### Finding the biaxial strain in the (0001) plane at which Si3C (P3m1) reaches a chosen volume per atom

For Si3C (P3m1), we look for the biaxial strain in the (0001) plane that brings the volume per atom to 14.418 Å³, allowing a tolerance of 0.020 Å³. Each run is a calculation with PBEsol in GPAW. It is worth stating the constraint explicitly: the only settings available for runs are -1, -0.5, 0, +0.5 and +1 %.

The first run, at 0 %, gives 14.597 Å³. The value so far is too high. Since stretching a crystal usually gives it more volume, the next setting should lie on the side this indicates, and so we take −0.5 %, which gives 14.493 Å³. A straight line through the last two runs reaches the target at about −0.86 %. The nearest available setting is −1 %, and it gives 14.406 Å³. This is within the tolerance, and the search is complete after three runs.

Set out in sequence, the runs just described are as follows.

\begin{tabular}{lr}
\hline
strain (\%) & volume per atom (Å³) \\
\hline
0 & 14.597 \\
-0.5 & 14.493 \\
-1 & 14.406 \\
\hline
\end{tabular}